For Ca2FeSbO6 (P2_1/m), the aim is to find the biaxial strain in the (100) plane at which the density comes to 4.79 g/cm³ within 0.02 g/cm³. Calculations with PBE, carried out in VASP 6.6.1, settle the matter. Runs are possible at no settings other than 0, +1.5, +3 and +4.5 %, so the question can be answered only to within the spacing of this set.

At +4.5 %, the starting point, the result is 4.60 g/cm³. It is known that stretching a crystal usually lowers its density. With the current value too low, this fixes the side on which the search must continue, and the run with +3 % returned 4.68 g/cm³.

On a linear estimate based on the last two runs the target lies at roughly +0.9 %. Of the settings available, +1.5 % comes closest, and there the result is 4.76 g/cm³. Since the last step moved towards the target without reaching it, the setting is carried on to 0 %, which yields 4.85 g/cm³. With 0 % and +1.5 % adjacent among the available settings and their results lying on opposite sides of 4.79 g/cm³, no setting remains that could satisfy the tolerance. The nearest result, 4.76 g/cm³, comes from +1.5 %. A linear estimate between the two suggests that the target would be met at about +1.0 %.